The question is which of 9 crystals that contain aluminium has a formation energy of -0.54 eV/atom, to within 0.06 eV/atom. To answer it, we calculate the formation energy candidate by candidate, using LDA in VASP 6.6.1. Here is the volume per atom for each candidate, as found in earlier calculations:

| candidate | volume per atom (Å³) |
|---|---|
| Al2In2SbAs3 (R3m) | 26.340 |
| ScAlN2 (P4/mmm) | 9.728 |
| GdAlO3 (P3m1) | 11.666 |
| Al2Ga3P5 (Cm) | 19.853 |
| AlCuIr2 (P4/mmm) | 12.835 |
| AlGaInAs3 (Cm) | 23.867 |
| Al3AsP2 (I-4m2) | 20.902 |
| AlGaIn2SbAs3 (Pmm2) | 26.159 |
| AlNiCu (P3m1) | 11.701 |

Earlier results tell us something useful about crystals that contain aluminium: when the volume per atom is larger, the formation energy is mostly higher as well. This guides which candidate we pick. First we calculate GdAlO3 and get a formation energy of -3.32 eV/atom. The value is below the target. We move to a larger volume per atom and pick Al2In2SbAs3, with 26.340 Å³, which gives -0.24 eV/atom. Following a straight line through the two latest results, we want a volume per atom near 24.911 Å³. AlGaInAs3, with 23.867 Å³, is the closest one left. It gives -0.32 eV/atom. Since the result is too high, the next candidate should have a smaller volume per atom. We take Al2Ga3P5 (19.853 Å³) and get -0.49 eV/atom. So this is the crystal we were looking for, and the search stops here after four runs.